**Screening crystals that contain aluminium for a target volume per atom**

We search 13 crystals that contain aluminium for a volume per atom of 13.469 Å³, allowing 0.700 Å³. The candidates are calculated one after another with PET-OMat-S, using UPET 0.3.1. Each candidate's mean atomic mass is already available, as the table shows.

| candidate | structure | mean atomic mass (u) |
|---|---|---|
| AlGaIn3As3P2 | Cm | 73 |
| Al8SbAs7 | Pm | 54 |
| Nb3AlAgMo3 | Pmm2 | 88 |
| AlGaAsP | P3m1 | 51 |
| TiAl2CoPt2 | Amm2 | 92 |
| Al2Ga2Sb3P | Cmm2 | 74 |
| Sc4Al3N7 | C2/m | 26 |
| Al2Cu | P4/mmm | 39 |
| AlIn5As6 | Pmm2 | 88 |
| Al4InSb5 | Imm2 | 83 |
| AlRuBi2O6 | P4/mmm | 64 |
| TiAlAs | Fdd2 | 50 |
| Al3Ga3SbAs5 | P3m1 | 66 |

In crystals that contain aluminium, as earlier results show, the volume per atom is mostly larger where the mean atomic mass is higher. This points to which candidate to take.

1. For the first candidate, Al8SbAs7, the calculation gives 24.314 Å³.
2. To bring the value down, we pick a crystal whose mean atomic mass is lower: Sc4Al3N7, at 26 u. The result is 10.300 Å³.
3. From a straight line through the two latest results, we expect the target near a mean atomic mass of 32 u. The nearest remaining candidate is Al2Cu, with 39 u, which gives 16.256 Å³.

The search therefore ends without a match. Taken together, the results so far and the rule that guided the search place the mean atomic mass of the wanted crystal between 26 u and 39 u, yet none of the untried candidates falls in that range. The nearest value came from Al2Cu, at 16.256 Å³. This conclusion rests on three runs.